Question: at what biaxial strain in the (0001) plane does the volume per atom of Hf5CuSn3 (P6_3/mcm) reach 20.09 Å³, within 0.04 Å³? I answered this with r2SCAN calculations in the unnamed code. There are no runs outside -1, 0, +1 and +2 %, so intermediate settings cannot be checked.

A first run at 0 % yields 20.37 Å³. The last value is too high, and stretching a crystal usually gives it more volume. The next setting is therefore -1 %, with a result of 20.07 Å³. That is within the tolerance of the target, so the search stops here after two runs. Interpolated between the runs, 20.09 Å³ exactly corresponds to about -0.93 %.